Runs with PET-OMAD-S in UPET determine at which strain along [0001] under uniaxial stress the volume per atom of CdGeAsP (R3m) comes to 23.89 Å³, within 0.01 Å³. The available settings are limited to -3, -2, -1 and 0 %.

At 0 % the result is 24.10 Å³.

The value so far is too high. Since stretching a crystal usually gives it more volume, the next run uses -1 %, which gives 24.03 Å³.

A linear estimate through the last two results gives about -3.0 %. Nearest available is -3 %: 23.89 Å³.

This meets the target within the tolerance. The search ends after three runs.